Here's a search through 9 films that contain selenium for an electron affinity of 4.36 eV (tolerance 0.03 eV). Each electron affinity is an LDA calculation in VASP 6.6.1, done one candidate at a time. For the geometries, I used structures that had already been relaxed with PBEsol, a different method. These are the band gap values from earlier calculations, one per candidate:

| candidate | crystal structure | film | band gap (eV) |
|---|---|---|---|
| LiAsSe2(110) | C2/m | 16.2 Å | 0.2 |
| Th5Si5Se4O16(110) | – | 13 Å, Se at the surface | 1.5 |
| Zn5Se2S3(11-20) | R3m | 7.7 Å | 2.3 |
| ZnSe(10-10) | wurtzite | 13.8 Å | 1.5 |
| ZnCd2SeS2(100) | I-4m2 | 6.1 Å | 1.4 |
| Zn3CdHgSe5(100) | Imm2 | 8.2 Å | 1.1 |
| Pb2SeS(100) | Pmn2_1 | 4.3 Å | 1.5 |
| Hg2TeSe(110) | Pmc2_1 | 7.8 Å | 0.5 |
| BiSbTe2Se(010) | Cm | 8.5 Å | 0.4 |

The earlier results for films that contain selenium point to a trend: a larger band gap mostly goes along with a smaller electron affinity. That's what guides the choice here.

1. Starting with Hg2TeSe(110), the calculated electron affinity is 4.72 eV.
2. Since the result is above the target, I picked a crystal with a larger band gap, Zn3CdHgSe5(100) with 1.1 eV, and got 4.54 eV.
3. That's too high, so next is a crystal with a larger band gap: ZnCd2SeS2(100), at 1.4 eV. It gives 4.37 eV.

It's within the tolerance, so this is the one. Total: three runs.